The maximum zone-centre phonon frequency without LO shift of ZrSiO4 (I4_1/amd) is to be brought to 1000.75 cm⁻¹, within 1.00 cm⁻¹, by choosing the strain along [001] under uniaxial stress. Each run is a B3LYP+SOC calculation in the unnamed code. The available settings are -2.25, -1.5, -0.75 and 0 %. Runs cannot be performed anywhere else.

At 0 % the result is 992.91 cm⁻¹.

Since the first run was already at an end of the range and came out too low, all remaining settings lie on one side. -0.75 % is next and gives 1000.67 cm⁻¹.

The result agrees with the target of 1000.75 cm⁻¹ within the tolerance, so no further runs are needed.